Sought is the biaxial strain in the (001) plane at which SiGeSnPb (Pmm2) has a strain normal to the plane of 1.3 %, within 0.3 %. Calculations with PBEsol in VASP 6.6.1 are used. Runs are restricted to -3, -1.5, +1.5 and +3 %, and no other settings can be used.

Starting at -3 %, the result is 2.9 %.

It is known that a crystal that is stretched in a plane usually gets thinner across it. With the current value too high, -1.5 % was therefore chosen next, and 1.5 % was obtained. This result lies within the tolerance of the target value, so no further runs were made.